This entry searches 10 crystals of space group R-3m that contain nitrogen for one with a Drude plasma energy of 3.059 eV, allowing 0.100 eV. I calculate candidates in turn with r2SCAN, using the unnamed plane-wave code. Earlier calculations provide the volume per atom for all candidates, listed here.

| candidate | volume per atom (Å³) |
|---|---|
| Al2PN | 11.830 |
| Hf2AlN | 15.700 |
| Mg2Ni3N | 11.475 |
| InCd2N | 18.784 |
| Y3N2 | 18.519 |
| Ba2N | 35.568 |
| Ti2CN | 9.795 |
| Nb2AlN | 14.138 |
| Hf3N2 | 13.859 |
| Lu3N2 | 16.537 |

For crystals of space group R-3m that contain nitrogen, earlier results suggest that a larger volume per atom mostly goes with a lower Drude plasma energy, and the choice of candidates follows this.

Starting with Ba2N, the Drude plasma energy is 2.128 eV. Since the value is too low, a smaller volume per atom is needed. Y3N2 has 18.519 Å³ and gives 2.799 eV. The last two results, on a straight line, call for a volume per atom near 11.913 Å³. Al2PN comes closest with 11.830 Å³ and gives 5.287 eV. Since the value is too high, a larger volume per atom is needed. Lu3N2 has 16.537 Å³ and gives 3.095 eV. With this, the crystal that meets the target of 3.059 eV is found, and the search ends.